## Finding the biaxial strain in the (001) plane that gives Al4AsP3 (Amm2) a target mean nearest-neighbour distance

This section determines the biaxial strain in the (001) plane for which Al4AsP3 (Amm2) attains a mean nearest-neighbour distance of 2.367 Å, to within 0.001 Å, using GFN1-xTB calculations in tblite. Only the settings -3.6, -2.4, -1.2 and 0 % are available for the runs.

As a starting point, a run at 0 % yields 2.393 Å. Stretching a crystal usually moves its atoms apart, as is known from physics. With the current value too high, this fixes the side on which the next setting lies, and -1.2 % was therefore run. Its result was 2.384 Å. A linear estimate from the last two points puts the target at roughly -3.5 %. The next run is therefore made at -3.6 %, the nearest available setting, and gives 2.367 Å. This result lies close enough to the target, so no further runs are needed.

Each of the runs mentioned above is listed in the table that follows, in the order of calculation.

| strain (%) | mean nearest-neighbour distance (Å) |
|---|---|
| 0 | 2.393 |
| -1.2 | 2.384 |
| -3.6 | 2.367 |